Screening films with (010) faces that contain arsenic for a target surface energy

The task is to find, among 14 films with (010) faces that contain arsenic, a crystal with a surface energy of 0.66 J/m², within 0.02 J/m². Candidates are calculated one at a time with PBEsol in VASP 6.6.1. For each candidate, the mean nearest-neighbour distance from previous calculations is given in the table below.

| candidate | crystal structure | film | mean nearest-neighbour distance (Å) |
|---|---|---|---|
| Al2GaIn2As5(010) | Cm | 6.2 Å | 2.486 |
| Al2In2AsN3(010) | Cm | 8.8 Å | 2.001 |
| In6Sb2AsP3(010) | Cm | 19.5 Å | 2.594 |
| Ga3InSbAs3(010) | Cm | 8.3 Å | 2.492 |
| Al3Ga3Sb2As3P(010) | Cm | 6.1 Å | 2.456 |
| GaIn2AsP2(010) | Imm2 | 6.1 Å | 2.451 |
| Al2B2SbAs3(010) | Cm | 9.3 Å | 2.193 |
| Ga3AsP2(010) | Imm2 | 17.5 Å | 2.360 |
| Ga2AsN(010) | Cm | 5.3 Å | 2.024 |
| GaIn2As2P(010) | Imm2 | 8.3 Å | 2.503 |
| Ga2InAsP2(010) | Cm | 4.0 Å | 2.350 |
| Al5InAs6(010) | Cm | 12.2 Å | 2.459 |
| AlIn2Sb2As(010) | Imm2 | 13.3 Å | 2.626 |
| In4SbAsP2(010) | Cm | 4.3 Å | 2.545 |

Earlier results for films with (010) faces that contain arsenic show that a larger mean nearest-neighbour distance mostly comes with a lower surface energy. This trend guides the choice of candidates.

1. First, Ga2AsN(010) is calculated. Its surface energy is 0.86 J/m².
2. This is above the target, so the next candidate has a larger mean nearest-neighbour distance: Ga2InAsP2(010), with a mean nearest-neighbour distance of 2.350 Å. It gives 0.59 J/m².
3. A straight line through the last two results puts the target at a mean nearest-neighbour distance of about 2.265 Å. Of the remaining candidates, Al2B2SbAs3(010) comes nearest (2.193 Å) and gives 0.65 J/m².

This matches the target within the tolerance, so this crystal is the one sought.